Using UPET 0.3.1 with PET-OMat-S, we determined which pressure brings the volume per atom of SiGe2 (C2/m) to 21.33 Å³, allowing a deviation of 0.10 Å³. Runs are available at 0, 2, 4 and 8 GPa and at no other settings.

The initial setting of 0 GPa results in 22.55 Å³.

Because pressure lowers the volume per atom, a result that is too high points towards 2 GPa. The calculation at that setting gives 21.92 Å³.

A linear estimate based on the last two points places the target near 3.9 GPa. We therefore ran at 4 GPa, the closest setting available, and obtained 21.37 Å³.

With the target of 21.33 Å³ now matched within the tolerance, the search ends after three runs.